The question here is what biaxial strain in the (001) plane brings the volume per atom of GeSnO4 (Cmmm) to 11.236 Å³, within 0.020 Å³. Runs with PBEsol in VASP are used to find it. Within this data set, results can only be looked up at 0, +1, +2 and +3 %.

The first setting tried is 0 %, and the result is 10.794 Å³. The current value is too low, and stretching a crystal usually gives it more volume. The search therefore moves to +1 %, which gives 10.937 Å³. From a straight line through the last two points, the target lies at about +3.1 %. The run at +3 %, which is closest to that, gives 11.239 Å³. That lies close enough to the target of 11.236 Å³, so no further runs are needed.